## Searching crystals that contain lead for a target band gap

Which of 15 crystals that contain lead has a band gap of 2.74 eV, within 0.10 eV? We calculate the band gap for one candidate at a time, with r2SCAN+rVV10 in VASP. Earlier calculations supply one number per candidate: its formation energy. The table gives these numbers.

```
candidate    structure  formation energy (eV/atom)
TaPb2BiO6         Pmm2                     -1.8979
Pb4Te2SeS           Pm                     -0.5725
Ge3PbTe4            Pm                     -0.1229
MgCdPb2O4         P4mm                     -1.5342
HgPbSe2          P-6m2                     -0.1832
MgPbSe2             Cm                     -0.8549
Pb3TeSe2          C2/c                     -0.6009
Ti4ZnPbN2        P-6m2                     -1.1225
HgPbS2           P-6m2                     -0.2070
Si4Ge4Pb3C3        R3m                      0.4982
GeSnPb2F8         P4mm                     -2.4836
SnPbF4          P4/nmm                     -2.5454
ZnGe4PbN2        P-6m2                      0.3585
Zr3Ge2Pb3C4       P3m1                      0.4449
CdCuPb2O4         I4mm                     -0.9759
```

A rule of thumb guides the next pick. In earlier results for crystals that contain lead, those with a higher formation energy mostly have a smaller band gap.

We start with MgPbSe2. The result is 0.92 eV. That is too low. So the next crystal should have a lower formation energy. We pick GeSnPb2F8, with -2.4836 eV/atom. It gives 3.85 eV. Draw a straight line through the last two points. It reaches the target at a formation energy of roughly -1.8666 eV/atom. TaPb2BiO6, at -1.8979 eV/atom, is the closest match left. It gives 1.56 eV. The search has not found the crystal it was after. Its formation energy should be between -2.4836 eV/atom and -1.8979 eV/atom, judging by the results so far and by the rule that steered the search. None of the candidates not yet tried lies there. The nearest result was for GeSnPb2F8, at 3.85 eV.